At which pressure does the lattice parameter a of TiNiGe (Pnma) come to 6.09 Å, within 0.01 Å? We answer this with PET-OMat-S+D3(BJ) calculations in UPET. We can only run the calculation at 0, 3, 6 and 9 GPa.

Our first run is at 0 GPa and gives 6.14 Å. The value so far is too high. Since pressure usually shortens the lattice parameters, the next setting to try is 3 GPa, which gave 6.09 Å. That falls within the tolerance, which finishes the search after two runs.